Here we go through 12 crystals of space group P3m1 that contain selenium, calculating the density of one at a time with GFN1-xTB in tblite 0.8.0, until one reaches 8.473 g/cm³ within 0.090 g/cm³.

The known mean atomic mass of each candidate is given in the following table.

```
candidate   mean atomic mass (u)
W2Mo2Se3S5                 79.73
ZrW3Se4S4                  90.57
NbWMo2Se8                  91.70
Nb2Mo2SeS7                 56.76
WSeS                       98.29
W2SeS3                     90.47
W3MoSe5S3                  94.88
W4Se5S3                   102.20
WMoSe2S2                   83.64
W4Se7S                    110.02
W4SeS7                     86.56
WMoSeS3                    75.82
```

In earlier results for crystals of space group P3m1 that contain selenium, a higher mean atomic mass usually came with a higher density. The search makes use of this.

1. First we calculate WMoSeS3 and obtain 7.101 g/cm³.
2. Too low, so we pick a higher mean atomic mass. For ZrW3Se4S4, with 90.57 u, we get 7.937 g/cm³.
3. A linear estimate from the last two results places the target near a mean atomic mass of 100.03 u. The closest remaining candidate is WSeS, with 98.29 u. It gives 9.140 g/cm³.
4. Linear estimation from the last two results points to a mean atomic mass of about 94.01 u. Next is W3MoSe5S3, closest at 94.88 u, giving 8.622 g/cm³.
5. From the last two results, a linear estimate suggests a mean atomic mass of about 93.90 u. We take NbWMo2Se8, the nearest remaining crystal at 91.70 u, and get 8.006 g/cm³.

To sum up the search: to reach 8.473 g/cm³, the wanted crystal would need a mean atomic mass somewhere between 91.70 u and 94.88 u. This follows from the rule we used and from the results we already have. Among the candidates not yet tried, none has a mean atomic mass in that range, so we end the search here. The best we reached was 8.622 g/cm³, for W3MoSe5S3.